### A crystal with the wanted effective electron mass, picked from crystals of space group Amm2

We want a crystal with an effective electron mass of 0.509 mₑ, within 0.010 mₑ, from a list of 8 crystals of space group Amm2. Method: r2SCAN+D3(BJ), program: unnamed code, one candidate per run.

Earlier calculations give the band gap for all candidates, collected in this table.

| candidate | band gap (eV) |
|---|---|
| Al3PN2 | 1.1 |
| B2PN | 1.1 |
| Ag5PS4I2 | 1.4 |
| NaYZr2O6 | 4.1 |
| BaSrZn2S2O2 | 2.8 |
| Zn3CdO4 | 0.8 |
| B3PN2 | 1.0 |
| Zn3CdS2O2 | 1.4 |

Among crystals of space group Amm2, a larger band gap mostly goes with a larger effective electron mass in earlier results. We use that to guide the choice. First candidate: B2PN, with an effective electron mass of 0.471 mₑ. Below target. Next is Ag5PS4I2, with a larger band gap (1.4 eV). Result: 0.226 mₑ. Not what the rule of thumb predicted: Ag5PS4I2 is further off. Band gap isn't everything here. On to the next. To raise the result, the search moves to a larger band gap with NaYZr2O6 (4.1 eV), which gives 0.510 mₑ. This is the crystal we were looking for, found after three runs.